Which of the crystals of two elements has the wanted maximum zone-centre phonon frequency without LO shift

The target is a maximum zone-centre phonon frequency without LO shift of 194.33 cm⁻¹, within 10.00 cm⁻¹. There are 11 crystals of two elements to choose from. Candidates are calculated one by one, using SevenNet-l3i5 in SevenNet. We start from known values. Earlier calculations give the mean nearest-neighbour distance of all candidates, listed here.

| candidate | mean nearest-neighbour distance (Å) |
|---|---|
| FePt3 (Cu3Au type) | 2.7557 |
| Mg4N (Pm-3m) | 2.3608 |
| ZrHf (R-3m) | 3.1899 |
| CoCu (R-3m) | 2.5035 |
| Ni5Pd (P-6m2) | 2.4827 |
| HfO2 (I4_1/amd) | 2.0665 |
| TiMo6 (Fmmm) | 2.7189 |
| Ge3Pb (P3m1) | 2.5790 |
| CeAl4 (I4/mmm) | 2.7106 |
| NiSi2 (fluorite) | 2.3535 |
| WN (WC type) | 2.2058 |

For crystals of two elements, earlier results link two properties. When the mean nearest-neighbour distance is larger, the maximum zone-centre phonon frequency without LO shift is mostly lower. The search follows this trend.

First comes Ni5Pd. Its result is 306.02 cm⁻¹. This lies above the target. A larger mean nearest-neighbour distance should help. CeAl4 is taken next, with a mean nearest-neighbour distance of 2.7106 Å. The result is 401.22 cm⁻¹. This step went the wrong way. CeAl4 was chosen for its mean nearest-neighbour distance, but the result moved away. The mean nearest-neighbour distance alone does not decide. The search continues. As the value exceeds the target, the next candidate is chosen with a larger mean nearest-neighbour distance. This is ZrHf (3.1899 Å), which yields 89.31 cm⁻¹. The result is below the target. A crystal with a smaller mean nearest-neighbour distance is needed. FePt3 has a mean nearest-neighbour distance of 2.7557 Å, and it gives 188.59 cm⁻¹. This meets the target. The crystal is FePt3, with 188.59 cm⁻¹.